**Finding the pressure at which Y2CdSe4 (P3m1) reaches a target effective hole mass**

Calculations with PBE in GPAW are used to find the pressure that brings the effective hole mass of Y2CdSe4 (P3m1) to 1.71 mₑ, within 0.01 mₑ. Calculations can be done at 0, 0.5, 1 and 1.5 GPa and at no other setting.

A first calculation at 0 GPa yields 1.74 mₑ. A value that is too high at the outermost setting leaves a single direction open. The search therefore continues with 1 GPa and obtains 1.67 mₑ. The last two runs, joined by a straight line, point to about 0.43 GPa. At 0.5 GPa, the nearest setting available, the result is 1.71 mₑ. With this value the target of 1.71 mₑ is met, and no further run is needed.

Every run described above is included in the table below, which keeps the order in which the runs were made.

| pressure (GPa) | hole mass (mₑ) |
|---|---|
| 0 | 1.74 |
| 1 | 1.67 |
| 0.5 | 1.71 |